Finding the biaxial strain in the (100) plane that gives Cu3Ag3Sn2 (Pm) a wanted in-plane stress

The question here is which biaxial strain in the (100) plane gives Cu3Ag3Sn2 (Pm) an in-plane stress of −2.068 GPa, within 0.200 GPa. We calculate the in-plane stress with PBE, using VASP. We can only run the calculations at -2, -1, +1 and +2 %.

The search starts at +1 %, where the result is 0.806 GPa. So far the result is too high. We know that more stretching needs more tensile stress. This points to −1 %, which yields −1.002 GPa. The last two runs suggest, by a straight line, that the target lies at about −2.2 %. We therefore run at −2 %, the closest available choice, and get −2.203 GPa. The result falls within the tolerance, so no further run is needed.

The following table summarises each run of this search in the order it takes place.

| strain (%) | in-plane stress (GPa) |
|---|---|
| 1 | 0.806 |
| −1 | −1.002 |
| −2 | −2.203 |